Finding a crystal with the wanted transverse speed of sound among crystals that contain zinc

We search 11 crystals that contain zinc for one with a transverse speed of sound of 2.05 km/s, within 0.06 km/s, and calculate each candidate in turn with CHGNet 0.3.0 in the chgnet package. The table below lists the volume per atom of each candidate from earlier calculations.

```
candidate       structure  volume per atom (Å³)
ZnCdO2                 Cm                 14.60
ZnO              wurtzite                 12.40
Zn2CdO3            Cmc2_1                 13.76
HfZn2         cubic Laves                 16.60
ZnSiP2              I-42d                 19.29
TiZn2Ni2SiO8         Imm2                 10.42
ZnCu2GeS4           I-42m                 19.05
Y2ZnNiO6              R-3                 11.09
TiZn4SiO8           F-43m                 10.65
Mg3ZnO4             Pm-3m                  9.78
MgZn4CdO6            P3m1                 13.11
```

Earlier results for crystals that contain zinc show that those with a larger volume per atom mostly have a lower transverse speed of sound. We use this to guide the choice.

We start with Zn2CdO3, which gives 2.16 km/s. We need a lower result, so we take HfZn2, with a larger volume per atom of 16.60 Å³. The calculation gives 1.36 km/s. From the last two points, a straight line gave about 14.15 Å³ for the volume per atom at the target. ZnCdO2, with 14.60 Å³, was nearest among those left and gave 2.04 km/s. This is the crystal we look for, and no further candidates are needed.